Search over strain along [0001] under uniaxial stress for a target mean nearest-neighbour distance of Ta2NbCo8Mo (P3m1)

For Ta2NbCo8Mo (P3m1), the strain along [0001] under uniaxial stress is sought at which the mean nearest-neighbour distance equals 2.482 Å to within 0.001 Å. The runs were made in VASP 6.6.1 with PBE. Only the settings -1.6, -0.8, 0, +0.8 and +1.6 % are available for the runs.

A first run was made at 0 %, giving 2.477 Å. With the value so far being too low, the search is moved towards +0.8 %, because stretching a crystal usually moves its atoms apart. This run gives 2.480 Å. A straight line through the last two runs reaches the target at about +1.33 %. The nearest available setting, +1.6 %, was run next and gave 2.482 Å. The tolerance is met, so the search is ended here.

For reference, the runs are tabulated below in the sequence in which they were performed.

```
strain (%)  mean nearest-neighbour distance (Å)
0                                         2.477
0.8                                       2.480
1.6                                       2.482
```